For Na2Se (antifluorite), the biaxial strain in the (001) plane is adjusted until the calculated mean nearest-neighbour distance lies within 0.0030 Å of 2.9684 Å. All runs use PBEsol in Quantum ESPRESSO 7.5. Runs can be performed at 0, +1, +2 and +3 %, and at no other setting.

The search begins at 0 %, where the value obtained is 2.9361 Å. The setting +1 % is chosen next, since the value so far is too low and stretching a crystal usually moves its atoms apart. The calculation at +1 % gives 2.9495 Å. From the last two runs a linear estimate gives about +2.4 %, so the next run is at +2 %, the nearest setting to it. It returns 2.9632 Å. Right direction, insufficient step. Next run at +3 %: 2.9776 Å. No available setting meets the tolerance. The target 2.9684 Å lies between the results for +2 % and +3 %, which are neighbouring settings, but neither result is close enough. The closer of the two is +2 %, with 2.9632 Å. Linear interpolation between the two results reaches the target at about +2.4 %.